At which strain along [11-20] under uniaxial stress does HfSnS4 (P-3m1) reach a volume per atom of 22.010 Å³, within 0.010 Å³? This is answered with PET-OMat-S+D3(BJ) calculations in UPET. Only the settings -1, -0.5, 0, +0.5 and +1 % are available for calculation.

The first run, at +0.5 %, gives 22.137 Å³. The search has so far given a value that is too high. We used the fact that stretching a crystal usually gives it more volume to choose the next setting. That setting is 0 %. The result is 22.075 Å³.

A linear estimate from the last two runs places the target near −0.52 %. The run at −0.5 %, the nearest available setting, gives 22.013 Å³. This result matches the target of 22.010 Å³ within the tolerance. The search ends here, after three runs.